**Screening films that contain iridium for a chosen density of states near the Fermi level**

Among 12 films that contain iridium, I looked for one with a density of states near the Fermi level of 1.061 states/eV per atom (within 0.040 states/eV per atom), calculating the candidates one after another with PBEsol in VASP. Earlier calculations already give the mean nearest-neighbour distance for every candidate, as listed here:

```
candidate       crystal structure                     film  mean nearest-neighbour distance (Å)
Co2PtIr(001)                    –   9 Å, Ir at the surface                               2.4900
PtIrSi2(010)               Pmc2_1                    6.0 Å                               2.3184
Al2CuIr(110)               P4/mmm                    4.2 Å                               2.5472
Li2GaIr(110)                F-43m                    8.4 Å                               2.5010
IrSi2(111)                      –  10 Å, Si at the surface                               2.4299
V2PtIr(110)                     –   8 Å, Pt at the surface                               2.5852
GaIr3Ge2(001)                   –   9 Å, Ga at the surface                               2.4555
HfCoIrSi2(110)               Cmme                    9.5 Å                               2.3477
Pd3Ir2(001)                  Immm                    6.8 Å                               2.6660
CoIrSi4(11-20)               R-3m                    5.8 Å                               2.2925
Pt2Ir3(001)                     –  10 Å, Pt at the surface                               2.6993
BaIr2P2(101)               I4/mmm                    3.8 Å                               2.4417
```

In earlier results for films that contain iridium, those with a larger mean nearest-neighbour distance have mostly had a higher density of states near the Fermi level as well, and this guides the choice here.

The first candidate is CoIrSi4(11-20), and its density of states near the Fermi level comes out at 0.524 states/eV per atom. That is too low, so the next candidate should have a mean nearest-neighbour distance that is larger: BaIr2P2(101), with 2.4417 Å. It gives 1.041 states/eV per atom. That matches the target of 1.061 states/eV per atom, and the search ends after two runs.